We have 11 crystals of three elements. We want one with a band gap of 5.089 eV, give or take 0.200 eV. Each candidate is calculated separately with PBEsol in GPAW 26.7.0. All structures had been relaxed in advance. That relaxation used r2SCAN, a different method. The table below lists the mean atomic mass of every candidate. These values are already known.

\begin{tabular}{lr}
\hline
candidate & mean atomic mass (u) \\
\hline
NaAlPt3 (P6/mmm) & 127.04 \\
GeSnSe4 (Cmmm) & 84.54 \\
HgRhPb4 (I422) & 188.72 \\
Si3GeO8 (P3) & 23.74 \\
LaLuO3 (P2\_1/m) & 72.38 \\
TaW3Si8 (Immm) & 79.76 \\
CaSn2Sb2 (P-3m1) & 104.20 \\
NbGaCl6 (R-3) & 46.92 \\
TiRuTe (half-Heusler) & 92.18 \\
Na2GeS3 (Cmc2\_1) & 35.80 \\
Na3BiO4 (P2/c) & 42.74 \\
\hline
\end{tabular}

For crystals of three elements, a higher mean atomic mass mostly goes with a smaller band gap. Earlier results show this. It helps us pick the next candidate. We start with TiRuTe. The calculation gives 0.766 eV. The target is higher than this. We move to a crystal with a lower mean atomic mass. That is Si3GeO8, at 23.74 u. The result is 5.056 eV. Here we have found the crystal we were looking for. No more candidates need checking.